This memo tracks a search: for ScGaCu2O4 (P-3m1), what strain along [0001] under uniaxial stress brings the minimum direct gap to 1.966 eV within 0.004 eV? Each run uses PBE+U in GPAW. The settings available for runs are -1.6, -0.8, 0, +0.8 and +1.6 %, and only those.

At −1.6 %, the first result is 2.000 eV.
Too high at the very first setting, which was already at the edge of the range. So the search can only continue on one side, and −0.8 % is the next stop. It returns 1.985 eV.
A linear estimate from the last two points puts the target near +0.21 %, so we run the closest setting, 0 %, and get 1.965 eV.
The search ends here, since this is within the tolerance. Total: three runs.